# Finding the pressure that gives B6P (R-3m) the wanted lattice parameter c

For B6P (R-3m), I want to know at which pressure the lattice parameter c equals 11.7344 Å to within 0.0070 Å. I run UPET with PET-OMat-S at a series of settings to find out. My runs are restricted to 0, 1.5, 3 and 6 GPa.

My first calculation was at 0 GPa. The result is 11.8081 Å. The value so far was too high. Since pressure usually shortens the lattice parameters, I moved to 1.5 GPa, on the side this points to, and obtained 11.7725 Å. From a straight line through the two most recent points, the target should be near 3.1 GPa. Running at 3 GPa, the closest available setting, gives 11.7378 Å. This result lies within the tolerance, and I ended the search at this point.